Problem: which of 14 crystals of the CsCl type has a Debye temperature of 272 K, within 10 K? The Debye temperature is calculated for one candidate at a time with PET-OMat-S in UPET 0.3.1. The mean atomic mass of each candidate is already known and listed below.

```
candidate  mean atomic mass (u)
MgAg                      66.09
NiB                       34.75
YMg                       56.61
LaCd                     125.66
RuGe                      86.85
WMo                      139.90
AlRu                      64.03
PtBi                     202.03
NbMo                      94.43
BePd                      57.72
YAg                       98.39
ZrRu                      96.15
TiCo                      53.40
ZrNi                      74.96
```

Earlier results for crystals of the CsCl type show that those with a higher mean atomic mass mostly have a lower Debye temperature. This guides the choice of the next candidate. We begin with ZrNi and obtain 207 K. To bring the value up, the next candidate has a lower mean atomic mass: TiCo (53.40 u). It returns 429 K. From a linear estimate, the target corresponds to a mean atomic mass near 68.65 u. The closest remaining crystal is MgAg, at 66.09 u, and its result is 274 K. This is the crystal we were looking for, so the search ends.